**Setting the ionisation energy of SiGe (Pmma) by varying the thickness of a hydrogen-capped film with (001) faces**

Which thickness of a hydrogen-capped film with (001) faces gives SiGe (Pmma) an ionisation energy of 4.554 eV, within 0.030 eV? We address this with PBEsol calculations in Quantum ESPRESSO. Calculations are available only at 5.5, 11.1, 16.6 and 22.2 Å.

We begin with 11.1 Å, which gives 4.739 eV.

The result lies above the target. A second run at 22.2 Å is needed to find the direction. It yields 4.486 eV.

The results at 11.1 Å and 22.2 Å bracket the target. The next run uses 16.6 Å, between the two. This yields 4.568 eV.

With this result inside the tolerance, the search stops.

The table below gives every run in chronological order.

```
thickness (Å)  ionisation energy (eV)
11.1                            4.739
22.2                            4.486
16.6                            4.568
```